### Adjustment of biaxial strain in the (001) plane to obtain a prescribed maximum zone-centre phonon frequency without LO shift for ZnO2 (Pa-3)

The target is a maximum zone-centre phonon frequency without LO shift of 863.11 cm⁻¹ for ZnO2 (Pa-3), with an accepted deviation of 0.70 cm⁻¹. The required biaxial strain in the (001) plane is found from a series of PBEsol calculations in the unnamed plane-wave code. Runs are restricted to the settings 0, +1, +2 and +3 %.

At 0 %, a value of 868.60 cm⁻¹ is obtained in the first run. Because the first run was placed at the end of the available range and its value was too high, the search is restricted to the settings on one side. The next run uses +2 %, and 858.59 cm⁻¹ is obtained. The last two runs are joined by a straight line, which meets the target at roughly +1.1 %. A run at +1 %, the nearest available setting, yields 863.35 cm⁻¹. With this result inside the tolerance, the search is complete after three runs.